### Choice of the biaxial strain in the (010) plane for a wanted minimum direct gap in Sr3ZrSn2O9 (Cmmm)

For Sr3ZrSn2O9 (Cmmm), a minimum direct gap of 3.033 eV is wanted, within 0.020 eV. The biaxial strain in the (010) plane that gives it is found from PBE calculations in SIESTA. Relaxation of the structures was done beforehand, with PBEsol. Only the settings -2, -1, 0, +1 and +2 % are available for runs.

The search is started at -1 %. The result is 2.964 eV. The value is too low. Which way to go cannot be told from one run. A second run at 0 % gives 2.867 eV. The last two runs are joined by a straight line. It meets the target at about -1.7 %. At -2 %, the nearest setting, 3.042 eV is found. This is within the tolerance, and the search ends.